We look for the strain along [0001] under uniaxial stress that gives C (P6_3/mmc) a density of 3.57 g/cm³, to within 0.01 g/cm³, using PBEsol in Quantum ESPRESSO. We can run the calculations only at -0.8, 0, +0.8 and +1.6 %.

First run at +1.6 %: 3.50 g/cm³. We know that stretching a crystal usually lowers its density. With the value too low, the next setting is 0 %, and it returns 3.55 g/cm³. We fit a straight line to the last two runs, which hits the target near -0.64 %. The run at -0.8 %, closest to that, gives 3.58 g/cm³. The run at -0.8 % gives 3.58 g/cm³, which meets the target of 3.57 g/cm³. The search takes three runs.

Below, every run from this note appears in the order of execution.

| strain (%) | density (g/cm³) |
|---|---|
| 1.6 | 3.50 |
| 0 | 3.55 |
| -0.8 | 3.58 |